The Young's modulus is calculated with r2SCAN in the unnamed code for one candidate at a time, until one of 13 crystals that contain gallium gives 303 GPa within 9 GPa. From previous calculations, the formation energy is available for each candidate. These values are given below.

| candidate | formation energy (eV/atom) |
|---|---|
| Ti2AlGa (Pmmm) | -0.4959 |
| GaInSbP (R3m) | -0.3108 |
| LaGa3Rh (I4mm) | -0.7715 |
| GaIn3Sb2P2 (Cmm2) | -0.2552 |
| Ga3InN4 (P-43m) | -0.4602 |
| AlGaIn2O6 (P-6m2) | -2.2577 |
| ZnGa2O4 (spinel) | -2.0118 |
| Sc3Ga2InN6 (Cm) | -1.0931 |
| GaAlN2 (Pmn2_1) | -1.1396 |
| GaAgPtRu (F-43m) | 0.0066 |
| GaAgTe2 (I-42d) | -0.3407 |
| YMgGaSnN4 (Pm) | -0.7467 |
| AlGa3O6 (R3) | -2.3749 |

Earlier results for crystals that contain gallium show that those with a higher formation energy mostly have a lower Young's modulus. This is used to guide the choice of candidates.

For GaAgTe2, the first candidate, the Young's modulus comes out as 47 GPa. Since the value is too low, AlGa3O6 is calculated next for its lower formation energy of -2.3749 eV/atom. The result is 299 GPa. The search among the crystals ends here, since this one fulfils the condition.